Calculations with PBE, run in SIESTA 5.4.2, were set up to find the strain along [001] under uniaxial stress at which the volume per atom of InCuW2O8 (P2) reached 12.11 Å³, give or take 0.01 Å³. Only a fixed set of settings was available for the simulations: -2, -1, 0, +1 and +2 %.

Starting at +1 %, the calculation returned 12.14 Å³. With the current value too high, the search drew on a basic fact: stretching a crystal usually gives it more volume. Following it, the next run was made at 0 % and gave 12.11 Å³. With that, the target of 12.11 Å³ was met, and the search stopped.